## Films that contain boron: which one has the wanted net spin moment per atom

The question is which of 11 films that contain boron has a net spin moment per atom of 0.671 μB, within 0.020 μB. The net spin moment per atom is calculated with PBEsol in VASP 6.6.1, one candidate at a time. The table below lists the mean nearest-neighbour distance of each candidate. These values come from earlier calculations.

\begin{tabular}{lrrr}
\hline
candidate & crystal structure & film & mean nearest-neighbour distance (Å) \\
\hline
FeNi3B2(110) & Fmm2 & 5.4 Å & 2.017 \\
Co2B(101) & I4/mcm & 8.0 Å & 2.046 \\
Cr3W2B10(11-20) & – & 7 Å, W at the surface & 1.863 \\
FeCo2NiB4(010) & – & 8 Å, Ni at the surface & 1.906 \\
Co10B3P2(101) & – & 8 Å, P at the surface & 2.072 \\
MnCoNi2B2(110) & Fmm2 & 7.2 Å & 2.017 \\
Ta2FeNiB4(001) & – & 8 Å, Fe at the surface & 1.987 \\
CrB2(11-20) & P6/mmm & 5.9 Å & 1.863 \\
Fe2MoB4(001) & Immm & 6.3 Å & 1.939 \\
PrNi2B2C(100) & I4/mmm & 7.2 Å & 1.834 \\
MnFe3B4(001) & – & 8 Å, Mn at the surface & 1.916 \\
\hline
\end{tabular}

The choice of candidate relies on earlier results for films that contain boron. In those results, the net spin moment per atom is mostly larger where the mean nearest-neighbour distance is larger.

1. The first crystal tried is MnCoNi2B2(110), with a net spin moment per atom of 0.583 μB.
2. The value falls short of the target. The search moves to a larger mean nearest-neighbour distance. Co2B(101) has 2.046 Å and gives 0.658 μB.

This crystal meets the target. No further candidates were checked.